Tuning the volume per atom of CaIrS2O (Cmcm) through the pressure

We want to know the pressure for which the volume per atom of CaIrS2O (Cmcm) comes to 14.962 Å³ within 0.080 Å³. Calculations with PBE, carried out in CP2K 2026.2, will tell us. You are limited to the settings 0, 2.5, 5, 7.5 and 10 GPa, and no runs can be made at values in between.

We begin with a run at 0 GPa, which gives 16.561 Å³.

Our current result is too high, and we know that pressure lowers the volume per atom. This tells us which side of the range to search, and the next run, with 5 GPa, gives 15.653 Å³.

The direction was right, the distance too small. Going on to 7.5 GPa, we get 15.300 Å³.

Fitting a straight line through the last two runs, we expect the target at about 9.9 GPa, so the next run is at 10 GPa, the nearest possible setting. It gives 14.989 Å³.

The result is within the accepted tolerance, so we can stop.